Targeting a specified minimum direct gap in HfTiSi2O8 (Pmmm) through control of biaxial strain in the (010) plane

This search seeks the biaxial strain in the (010) plane for which HfTiSi2O8 (Pmmm) has a minimum direct gap of 1.495 eV, with a tolerance of 0.010 eV. Each run is a PBEsol calculation performed in VASP 6.6.1. Within this study, a crystal can be evaluated at -4.5, -3, -1.5 and 0 % only.

Starting at 0 %, one obtains 1.545 eV. The first run used the extreme setting, and the value it gave is too high. Only settings on one side of the range remain, so -3 % is tried next. It gives 1.421 eV. A linear estimate from the two latest runs gives approximately -1.2 %. The nearest available setting is -1.5 %, where the result is 1.494 eV. The target of 1.495 eV is thereby met within the tolerance, and the search stops here.